Which of 13 crystals with the zinc-blende structure reaches a band gap of 1.20 eV, within 0.05 eV, is settled by calculation. With LDA in the unnamed code, the candidates are treated one at a time. For each candidate, the shortest interatomic distance is already known from previous calculations, and the table below gathers them.

```
candidate  shortest distance (Å)
BAs                         2.05
InP                         2.52
InSb                        2.79
CuI                         2.54
ZnSe                        2.41
HgS                         2.52
ZnS                         2.29
HgTe                        2.79
CdSe                        2.60
InAs                        2.61
SiC                         1.87
CdS                         2.49
HgSe                        2.63
```

Within crystals with the zinc-blende structure, earlier results show a larger shortest interatomic distance mostly paired with a smaller band gap, and this is what guides the choice here.

1. First we calculate HgTe, which gives 0.00 eV.
2. This is too low, so the next candidate should have a smaller shortest interatomic distance: ZnS, with a shortest interatomic distance of 2.29 Å. It gives 2.13 eV.
3. Too high. Following the rule of thumb, we choose InAs, whose shortest interatomic distance of 2.61 Å is larger, and find 0.00 eV.
4. Joining the last two results by a straight line, we expect the target at a shortest interatomic distance of about 2.43 Å. Among those left, ZnSe (2.41 Å) is nearest and gives 1.25 eV.

This crystal satisfies the search, which ends here after four runs.